The question is which of 16 crystals of four elements has a band gap of 4.1 eV, within 0.1 eV. We calculate the band gap one candidate at a time, with WC in SIESTA 5.4.2. The structures used here were not relaxed with the same method. They had been relaxed earlier with PBEsol. The table below lists the known mean atomic mass of each candidate.

| candidate | structure | mean atomic mass (u) |
|---|---|---|
| Hf2TiC2O | I4/mmm | 74.14 |
| Ba3Ti2TaO9 | Cmmm | 55.51 |
| AlGa2Sb2As | P3m1 | 80.81 |
| Y2MnCoPb2 | P-4m2 | 117.68 |
| Ta2NbW3C6 | Cm | 89.87 |
| ZrTiPb2O6 | I4mm | 64.95 |
| FeCoNiPt | Pmmm | 92.14 |
| Li4SiGeO6 | Cm | 18.71 |
| LaScAl2O6 | P-3m1 | 33.38 |
| Mg4ZrTiO8 | C2/m | 26.02 |
| YSc2AlN4 | Pmm2 | 32.73 |
| LaYAl2O6 | I-42m | 37.78 |
| SrSn2PbO6 | I-42m | 62.82 |
| La2TiCoS6 | P4/mmm | 57.70 |
| SrSc2TiO6 | Pmc2_1 | 32.14 |
| LaScAl2O6 | I-42m | 33.38 |

Earlier results for crystals of four elements show that those with a higher mean atomic mass mostly have a smaller band gap, and this guides the choice. First we calculate Ba3Ti2TaO9 and obtain 0.0 eV. The result falls short of the target. Next comes Li4SiGeO6, with a lower mean atomic mass of 18.71 u, and it gives 4.1 eV. This is the crystal we were looking for, and the search ends here.